On the dependence of the density of ZnFe5O8 (F-43m) on share of Fe replaced by Co

The question taken up next concerns ZnFe5O8 (F-43m): which share of Fe replaced by Co gives it a density of 6.26 g/cm³, to within 0.01 g/cm³? It is settled by calculations with PBEsol in VASP 6.6.1. Calculations are available at 0, 60, 80 and 100 % and at no other settings.

We begin at 60 %, where the calculation yields 6.17 g/cm³. Because one result cannot indicate the direction, and this one lies below the target, a second point at 100 % is calculated. It comes out at 6.30 g/cm³. Fitting a straight line to the last two runs gives an estimate of about 88 % for the target. With 80 % as the nearest available setting, the result is 6.23 g/cm³. No available setting meets the target of 6.26 g/cm³ within the tolerance. It lies between the results for 80 % and 100 %, which are neighbours, and the nearer one is 80 %, giving 6.23 g/cm³. Joining the two results by a straight line gives about 89 %.